The question here is at which share of Si replaced by Ge the volume per atom of Si (P6_3/mmc) reaches 22.711 Å³, within 0.100 Å³. We answer it with PBEsol calculations in VASP. Only the settings 0, 12.5, 50, 87.5 and 100 % were available for the runs.

At 0 %, the starting point, the result is 20.054 Å³. The starting setting was at one end of the range, and the value it produced is too low. This leaves only settings on one side to try. We therefore continue with 12.5 %, which yields 20.330 Å³. The last step went the right way but not far enough, so the next run is at 87.5 %, further on. It gives 22.347 Å³. Since the result is closer but still short of the target, we continue to 100 %, which yields 22.764 Å³. The search is therefore complete after four runs. For reference, interpolation between the runs gives about 98.4 % as the setting for exactly 22.711 Å³.